Using LDA in PySCF, we search for the thickness of a film with (110) faces at which the minimum direct gap of InAs (zinc blende) equals 0.397 eV within 0.020 eV. The crystal structures had been relaxed with PBE before these calculations. Keep in mind that runs exist for 6.6, 8.8, 10.9 and 13.1 Å only.

The calculation at 6.6 Å comes out at 0.768 eV. Our first run sat at the end of the range of settings, and its value came out too high. Only settings on one side remain, so we try 8.8 Å next, which gives 0.711 eV. The last step went the right way but not far enough, so we go on to 10.9 Å. It gives 0.482 eV. This is an improvement, but not yet enough, so we continue to 13.1 Å and get 0.398 eV. We are within the tolerance now, so the search stops here after four runs.